On the choice of shear strain between [110] and [001] that gives GaSb (zinc blende) a desired minimum direct gap

Calculations with PBE0 in VASP are used to determine the shear strain between [110] and [001] at which GaSb (zinc blende) attains a minimum direct gap of 1.334 eV, to within 0.005 eV. All structures had first been relaxed with r2SCAN, and the present calculations were carried out on these relaxed structures. The search is confined to the settings 0, +0.75, +1.5 and +2.25 %, since these are the only ones at which a run can be made.

Starting at 0 %, one obtains 1.367 eV. The search began at an end of the available settings, where the result proved too high. With every remaining option on the opposite side, the natural next step was +1.5 %, and it produced 1.304 eV. The last two runs, joined by a straight line, suggest that the target is reached at about +0.79 %. We therefore take +0.75 %, the nearest setting, and obtain 1.336 eV. With this value inside the tolerance, the search comes to an end.